The task is to find, among 9 crystals that contain ruthenium, one whose density of states near the Fermi level is 1.468 states/eV per atom within 0.050 states/eV per atom. The density of states near the Fermi level comes from PBEsol calculations in FLEUR MaX-R8.1, run for one candidate at a time. Before these calculations, the structures had been relaxed with PBE. The mean atomic mass is already known for every candidate and is listed below.

```
candidate,structure,mean atomic mass (u)
Co2PtRuSi4,R-3m,65.8
La2AlRuO6,P4/mmm,50.2
NiRu,R-3m,79.9
Co3NiRu4,P4/mmm,80.0
NbRu,CsCl type,97.0
AlRu,CsCl type,64.0
Ru4SiPb,P-6m2,106.6
RuO2,rutile,44.4
Al3CoNiRu,P3m1,49.9
```

Among crystals that contain ruthenium, a higher mean atomic mass has mostly gone with a higher density of states near the Fermi level in earlier results, so the next candidate is chosen accordingly.

For RuO2, the first candidate, the result is 0.584 states/eV per atom.

To bring the value up, the next candidate has a higher mean atomic mass: NiRu (79.9 u). The result is 1.431 states/eV per atom.

With this result inside the tolerance, the search is complete after two runs.